This section searches for the thickness of a film with (010) faces that brings the density of states near the Fermi level of Ta2WCN2 (Amm2) to 0.98 states/eV per atom, to within 0.03 states/eV per atom, using PBEsol calculations in VASP. All structures used here had first been relaxed with PBE. Calculations can be run only at the settings 4.6, 9.2, 13.8 and 18.4 Å, so the answer has to be taken from among these values.

The first run, at 9.2 Å, gives 0.58 states/eV per atom. With the result too low and only one point so far, a second run at 18.4 Å is needed. It yields 0.35 states/eV per atom. The change went the wrong way. A run at 4.6 Å, on the other side, follows and gives 0.97 states/eV per atom. This meets the target of 0.98 states/eV per atom within the tolerance, and no further runs are needed.

The following table records each of these runs in sequence, from the first to the last.

```
thickness (Å)  DOS within 0.2 eV of the Fermi level (states/eV per atom)
9.2                                                                 0.58
18.4                                                                0.35
4.6                                                                 0.97
```